Which biaxial strain in the (0001) plane gives TaW2N3 (P-6m2) a mean nearest-neighbour distance of 2.2195 Å, within 0.0010 Å? This is found by calculation, with PBE in GPAW. The available settings are -2, -1, 0, +1 and +2 %, and no others.

At 0 %, the first calculation gives 2.2073 Å. So far the result is too low. It is known that stretching a crystal usually moves its atoms apart. The search therefore moves to +2 %, which gives 2.2195 Å. That meets the target of 2.2195 Å within the tolerance, so no further runs are needed.